Mean nearest-neighbour distance of AlSb (zinc blende) as a function of strain along [110] under uniaxial stress

Runs with PBEsol in GPAW 26.7.0 are used to find the strain along [110] under uniaxial stress at which AlSb (zinc blende) reaches a mean nearest-neighbour distance of 2.643 Å. A deviation of up to 0.001 Å is accepted. We can run at -3, -1.5, 0, +1.5 and +3 %. No other settings are possible.

A run at 0 % comes first. It gives 2.664 Å.

The current value is too high. The next setting follows from physics, because stretching a crystal usually moves its atoms apart. We choose −3 %. It yields 2.642 Å.

The result lies within the tolerance. No further runs are needed.

Exactly 2.643 Å would fall at about −2.86 %, interpolated between the runs.